# Which of the crystals of space group P-3m1 reaches the wanted band gap

Task: among 11 crystals of space group P-3m1, find one whose band gap is 0.477 eV, within 0.100 eV. The band gap comes from PBE calculations in VASP, done one at a time.

The formation energy of each candidate is known from earlier calculations:

| candidate | formation energy (eV/atom) |
|---|---|
| Al2FeF9 | -3.062 |
| AlIn2P3 | -0.086 |
| ScGaN2 | -0.929 |
| ScMn2Sb2 | -0.139 |
| Ti4Cr2CN | -0.508 |
| Mg2ZnO3 | -2.252 |
| Rb3BrCl2 | -1.864 |
| LiVS2 | -1.097 |
| SrZn2As2 | -0.664 |
| TaMoC2 | -0.104 |
| BaSr2Ti3O9 | -3.131 |

Among crystals of space group P-3m1, a higher formation energy mostly goes with a smaller band gap, according to earlier results. The search uses this as a guide. The first candidate is ScMn2Sb2. Its band gap comes out as 0.000 eV. The result is below the target. A crystal with a lower formation energy is next, Ti4Cr2CN at -0.508 eV/atom, and it gives 0.000 eV. The value lies below the target, so the next candidate needs a lower formation energy. ScGaN2, with -0.929 eV/atom, gives 0.538 eV. That settles it: this is the crystal that was looked for.